We seek, among 12 crystals that contain boron, a crystal with a minimum direct gap of 5.831 eV. A deviation of 0.300 eV is accepted. Each candidate is calculated separately with TPSS, using VASP 6.6.1.

For each candidate, the volume per atom has already been calculated. We collect these values here.

\begin{tabular}{lrr}
\hline
candidate & structure & volume per atom (Å³) \\
\hline
AlBN2 & Pca2\_1 & 7.94 \\
AlB3P4 & P-43m & 13.93 \\
AlBN2 & P-4m2 & 8.16 \\
Ga3B2N5 & I-4m2 & 9.12 \\
B6Sb5As & P3m1 & 17.58 \\
AlBAs2 & R3m & 18.57 \\
BN & zinc blende & 5.96 \\
BN & wurtzite & 5.97 \\
AlB2AsP2 & P3m1 & 15.31 \\
AlB5N6 & R3 & 6.67 \\
Al2InBN4 & P3m1 & 10.66 \\
AlB3As4 & P-43m & 16.23 \\
\hline
\end{tabular}

Earlier results for crystals that contain boron show a pattern. Those with a larger volume per atom mostly have a smaller minimum direct gap. This guides the choice of candidates. A first calculation, for B6Sb5As, gives a minimum direct gap of 0.703 eV. The result lies below the target. We therefore turn to a crystal with a smaller volume per atom: Ga3B2N5, at 9.12 Å³. Its value is 2.744 eV. This is too low. The next candidate should have a smaller volume per atom. We take BN (wurtzite), with a volume per atom of 5.97 Å³. It gives 8.466 eV. The last two results define a straight line. It reaches the target at a volume per atom of about 7.42 Å³. Among those left, AlBN2 (Pca2_1) is closest, at 7.94 Å³, and gives 4.585 eV. Drawing a straight line through the last two points, we expect the target at a volume per atom of roughly 7.31 Å³. We take AlB5N6 (6.67 Å³), the nearest remaining. The result is 5.657 eV. This is the crystal we were looking for.